## Selecting crystals that contain hafnium by band gap

The band gap of 11 crystals that contain hafnium is calculated one by one with PBEsol in Quantum ESPRESSO 7.5 until one comes to 2.812 eV within 0.100 eV.

For every candidate the mean atomic mass is available beforehand:

```
candidate	structure	mean atomic mass (u)
HfTiC2	P6_3mc	63
HfGeSn2O8	P-4m2	51
LiHfAlPd	F-43m	80
HfPdGe	half-Heusler	119
HfCrN2	Pmm2	65
Zr2HfNb2N5	Cm	62
HfTa3N4	R-3m	97
Zr2Hf3SnO2	C2	109
Hf2SiN4	Imma	63
Hf2GeO6	Immm	58
Zr3HfO8	Pm	48
```

In earlier results for crystals that contain hafnium, those whose mean atomic mass is higher mostly have a smaller band gap. The selection follows this rule, restricted to crystals that contain hafnium.

1. The search begins with Hf2GeO6, whose band gap comes out at 0.836 eV.
2. The next candidate, Zr3HfO8, has a lower mean atomic mass of 48 u and gives 4.307 eV.
3. By linear estimate from the last two results, the target lies near a mean atomic mass of 52 u. The closest remaining candidate, HfGeSn2O8 at 51 u, gives 2.840 eV.

The search stops here, since this crystal meets the target. Total: three runs.